**Finding among films with (111) faces a crystal with a given ionisation energy**

Among 11 films with (111) faces, the workflow searches for one with an ionisation energy of 4.622 eV within 0.100 eV. The ionisation energy is obtained from r2SCAN calculations in VASP 6.6.1, one candidate at a time. For each candidate, the band gap is already known from previous calculations and is listed below.

| candidate | crystal structure | film | band gap (eV) |
|---|---|---|---|
| CeO2(111) | fluorite | 6.3 Å | 2.07 |
| Rb2PtI6(111) | Fm-3m | 6.4 Å | 1.15 |
| Mg2Ge(111) | antifluorite | 3.7 Å | 1.05 |
| Rb2SnCl6(111) | Fm-3m | 11.7 Å | 3.26 |
| CaCl2(111) | fluorite | 3.8 Å | 5.69 |
| Cs2PtI6(111) | Fm-3m | 13.0 Å | 0.98 |
| Li2S(111) | antifluorite | 6.6 Å | 4.15 |
| Cs2SnCl6(111) | Fm-3m | 6.0 Å | 3.53 |
| SrF2(111) | fluorite | 13.2 Å | 7.23 |
| CdF2(111) | fluorite | 12.5 Å | 3.86 |
| Sn(111) | diamond | 15.1 Å, H-capped | 0.18 |

The choice of candidates is guided by earlier results for films with (111) faces: there, a larger band gap mostly comes with a higher ionisation energy.

1. The first crystal to be calculated is CaCl2(111), and the result is 7.692 eV.
2. The result is above the target. The search therefore moves to a crystal with a smaller band gap, Rb2PtI6(111) (1.15 eV), which gives 5.769 eV.
3. Because the value is too high, the search turns to Sn(111), which has a smaller band gap (0.18 eV). The calculation gives 4.636 eV.

The search is complete after three runs, because this crystal matches the target within the tolerance.